Objective: find the share of Zr replaced by Nb at which the volume per atom of ZrN (rock salt) reaches 11.846 Å³ within 0.070 Å³. Each run is an HSE06 calculation in the unnamed plane-wave code. Runs are available only at the following settings: 0, 25, 50, 75 and 100 %.

Starting at 50 %, the result is 11.167 Å³. This is below the target. One run does not show in which direction to move, so a second run is made at 100 %. It gives 10.497 Å³.

The opposite direction is required. At 0 %, the value is 11.865 Å³. The search is terminated: the tolerance is satisfied after three runs. An interpolated estimate for reaching exactly 11.846 Å³ is 1.4 %.